This memo describes a search for the biaxial strain in the (11-20) plane at which AlIn3O6 (R3) has a minimum direct gap of 1.685 eV, within 0.007 eV. Each run is a calculation with PBEsol in VASP. Calculations can be run only at the following settings: 0, +0.5, +1 and +1.5 %.

The search begins at 0 %. The result is 1.826 eV.
The starting setting sat at the edge of what is available, and the value it produced is too high. That leaves only settings on one side. Running +1 % next gives 1.731 eV.
The straight line through the last two points crosses the target at about +1.48 %. Running at +1.5 %, the closest available setting, gives 1.681 eV.
That result is close enough to 1.685 eV, and the search stops.